Among 10 crystals of space group Cm, we searched for one with a mean nearest-neighbour distance of 2.427 Å, within 0.010 Å, calculating the mean nearest-neighbour distance with PBE+D3(BJ) in GPAW 26.7.0 for one candidate at a time.

The previously known mean atomic mass of the candidates is tabulated below.

| candidate | mean atomic mass (u) |
|---|---|
| Ga4In2Se3S3 | 70.1 |
| Si2SeS3 | 38.6 |
| Pt5Se7S3 | 108.3 |
| Hf2SiGeTe8 | 123.2 |
| Nb3MoS8 | 52.6 |
| Ga4TeSe3 | 80.4 |
| TiSn2Se2S4 | 63.5 |
| Hf2VSe2S4 | 77.1 |
| ZrHfTe2Se2 | 113.8 |
| BiSbTe2Se | 133.0 |

Candidates were chosen according to earlier findings for crystals of space group Cm, in which a higher mean atomic mass mostly accompanied a larger mean nearest-neighbour distance.

The search started with ZrHfTe2Se2 and obtained 2.734 Å.

The value lay above the target, and the search moved to a lower mean atomic mass. The candidate Ga4In2Se3S3, with a mean atomic mass of 70.1 u, gave 2.432 Å.

The result met the target of 2.427 Å within the tolerance, and this crystal was taken as the one sought.